The task is to find the biaxial strain in the (0001) plane at which In4SeSO4 (P-6m2) has a strain normal to the plane of 0.93 %, to within 0.10 %. I use LDA in VASP for the runs. Only the following settings can be used for a run: -1, -0.5, +0.5 and +1 %.

The first run, at +1 %, gives -0.95 %.

The value so far is too low. Since a crystal that is stretched in a plane usually gets thinner across it, I moved to +0.5 %, which gave -0.48 %.

The straight line through the last two results crosses the target at about -1.00 %. At the nearest setting, -1 %, I get 0.99 %.

This result is close enough to the target of 0.93 %, and I end the search after three runs.